The task is to find, among 11 crystals that contain oxygen, a crystal with a volume per atom of 10.7 Å³, give or take 0.3 Å³. Calculations with PBE, carried out in SIESTA 5.4.2, are made for one candidate after another. We already have the mean atomic mass for all candidates, and it is listed below.

| candidate | structure | mean atomic mass (u) |
|---|---|---|
| TiZnO3 | R-3 | 32.25 |
| SrPbBi4O8 | Amm2 | 89.91 |
| CoO | P4_2/mmc | 37.47 |
| CO2 | P6_222 | 14.67 |
| ZrRuPb2O6 | P4/mmm | 70.27 |
| TaNb2WO8 | P-1 | 56.55 |
| TiV3O8 | P2/m | 27.39 |
| ZrWO5 | Amm2 | 50.72 |
| Ba2ScNbO6 | Amm2 | 50.85 |
| AlGa2InO6 | Cm | 37.72 |
| BaMgSO | R3m | 52.42 |

Since earlier results for crystals that contain oxygen show that a higher mean atomic mass mostly goes with a larger volume per atom, the mean atomic mass of each candidate serves as a guide in choosing which one to try.

The first candidate is TaNb2WO8, and its volume per atom comes out as 11.8 Å³. Being above the target, the result points toward a lower mean atomic mass, so we calculate ZrWO5 (50.72 u) and find 14.6 Å³. The result for ZrWO5 moved away from the target, against the rule of thumb, so the mean atomic mass is clearly not all that counts. The search continues nonetheless. Since the value lies above the target, we turn to a crystal with a lower mean atomic mass, namely TiZnO3 with 32.25 u, and obtain 10.7 Å³. With that, the search is over, since this crystal matches the target within the tolerance after three runs.